Problem: at which pressure does the density of ScAl2 (cubic Laves) reach 3.23 g/cm³, within 0.01 g/cm³? Calculations with PBEsol in GPAW answer this. Admissible settings: 0, 2.5, 5 and 10 GPa. No intermediate values can be computed.

The first run, at 0 GPa, gives 3.08 g/cm³. The last result is too low, and pressure raises the density. Accordingly, 2.5 GPa is tried next. It yields 3.16 g/cm³.

The linear estimate from the last two runs is about 4.7 GPa. The next run is at the nearest setting, 5 GPa, and gives 3.23 g/cm³. This meets the target: at 5 GPa, the value is 3.23 g/cm³. The search took three runs.